**Finding a crystal with a set longitudinal speed of sound among crystals of space group Pmm2**

We searched 9 crystals of space group Pmm2 for one with a longitudinal speed of sound of 4.576 km/s (within 0.100 km/s). Candidates were calculated one after another with PET-MAD-S 1.6 in UPET 0.3.1. Each candidate's volume per atom had been calculated earlier. These values are given below.

```
candidate,volume per atom (Å³)
Si5Ge2Sn5,26.41
AlGa3Sb3P,26.64
TaNbN2,10.84
Ag3Pd3Sn2,17.31
Sr2Li2AsP,23.31
AlGaPN,15.09
ZnGeSbP,24.00
In4B4As3P5,18.67
Hg4SeS3,27.01
```

Earlier results for crystals of space group Pmm2 showed that those with a larger volume per atom mostly have a lower longitudinal speed of sound. This guided the choice of candidates. We started with In4B4As3P5, which gave 5.723 km/s. Too high. The next candidate, Sr2Li2AsP, had a larger volume per atom of 23.31 Å³ and came out at 4.716 km/s. A straight line through the last two results put the target at a volume per atom of about 23.96 Å³. The nearest remaining candidate was ZnGeSbP (24.00 Å³), which gave 4.505 km/s. So this was the crystal in question, found after three runs.